Which share of Se replaced by S gives Ag4TeSe5 (I4/m) a lattice parameter c of 5.562 Å, within 0.010 Å? Calculations with r2SCAN, carried out in VASP, settle this. No settings other than 0, 40, 60, 80 and 100 % can be run.

The initial run is made at 60 % and gives 5.393 Å. Since the value is too low and one run gives no trend, a further run follows at 40 %. It gives 5.420 Å. The value moved toward the target but did not reach it. A run further along, at 0 %, gives 5.567 Å. The target of 5.562 Å is thus met within the tolerance. The search ends after three runs. An interpolation between the runs places the exact value of 5.562 Å near 1.4 %.